## LiF (rock salt): adjusting the pressure to reach a given minimum direct gap

The task is to find the pressure at which LiF (rock salt) has a minimum direct gap of 9.320 eV, to within 0.050 eV, using calculations with WC in GPAW. The calculations in this exercise can only be run at the following settings: 0, 2.5, 5, 7.5 and 10 GPa.

As a starting point we take 0 GPa, and the result is 8.776 eV.

Run one took an extreme setting and fell short. Settings on one side are all that is left. Trying 2.5 GPa gives 9.050 eV.

A straight line through the last two runs reaches the target at about 5.0 GPa. The nearest available setting is 5 GPa, and it gives 9.302 eV.

That is close enough to the target of 9.320 eV, and the search stops after three runs.